The aim is to find the pressure at which the lattice parameter c of Si3GeSnC3 (P3m1) reaches 25.33 Å, within 0.04 Å. Calculations with GFN1-xTB in tblite are used to answer this. Calculations are available only at the settings 0, 1, 2, 3 and 4 GPa.

A first calculation at 2 GPa gives a value of 24.60 Å.

It is established that pressure usually shortens the lattice parameters. Since the value so far is too low, the search moved to 1 GPa, where the calculation gave 25.18 Å.

The value moved toward the target without reaching it. Continuing in the same direction, a run at 0 GPa gives 25.32 Å.

That result is within the tolerance, and the search is complete after three runs.